## Finding the strain along [111] under uniaxial stress that gives PdSe2 (Pa-3) a chosen volume per atom

Here we search for the strain along [111] under uniaxial stress that brings the volume per atom of PdSe2 (Pa-3) to 19.37 Å³, to within 0.01 Å³. Each trial is a calculation with PBEsol in VASP 6.6.1. Only -3, -2, -1 and 0 % are available as settings for the runs, and any answer must be chosen from among them.

The first run is made at 0 % and gives a value of 19.41 Å³. Because the current value is too high, we need to push it the other way. Here a basic physical fact helps: stretching a crystal usually gives it more volume. Following it, we choose -2 % and obtain 19.31 Å³. A linear estimate from the last two runs points to roughly -0.8 %. The nearest setting we can use is -1 %, which gives 19.36 Å³. The result lies within the tolerance, which means the search is finished. Reaching 19.37 Å³ took three runs.